Determination of the biaxial strain in the (001) plane at which AlGa2BP4 (Pm) attains a specified density

A value of the biaxial strain in the (001) plane is sought for which AlGa2BP4 (Pm) has a density of 3.551 g/cm³, within 0.010 g/cm³. The density is calculated with PET-MAD-S 1.6 using UPET. Calculations are available only at the settings -4.5, -3, -1.5 and 0 %.

The search is begun at -3 %, where 3.625 g/cm³ is found.
The current value being too high, the next setting is taken on the side indicated by the fact that stretching a crystal usually lowers its density. At -1.5 %, 3.546 g/cm³ is found.
The tolerance is met, and no further runs are needed. In all, two runs were made.